The task is to find the strain along [010] under uniaxial stress at which the mean nearest-neighbour distance of PtRu7 (Fmm2) reaches 2.620 Å, within 0.003 Å. Each run is a PBEsol calculation in VASP. Only the settings -2, -1, 0, +1 and +2 % are supported for runs.

Starting at 0 %, the run returns 2.633 Å.

The result is too high, and because stretching a crystal usually moves its atoms apart, the search moves to -2 %. This run gives 2.605 Å.

The last two runs define a straight line that meets the target at about -0.9 %. The nearest possible setting, -1 %, yields 2.619 Å.

The result matches the target 2.620 Å within the tolerance, so no further runs are needed.